Finding the pressure that gives Sb (R-3m) the wanted density

Here we search for the pressure that gives Sb (R-3m) a density of 6.6 g/cm³, within 0.1 g/cm³. Each run is a calculation with PBE in SIESTA 5.4.2. For this question, the runs are limited to 0, 2, 4, 6 and 8 GPa. Other settings cannot be computed here.

Our first run is at 0 GPa. It gives 6.2 g/cm³. Our result is too low, so we need to move the setting. We know that pressure raises the density. That points us to 4 GPa, which gives 6.8 g/cm³. Following a straight line through the last two runs, the target should be at about 2.7 GPa. So we try 2 GPa, the nearest available setting, and get 6.6 g/cm³. This falls within the tolerance, so the search is finished.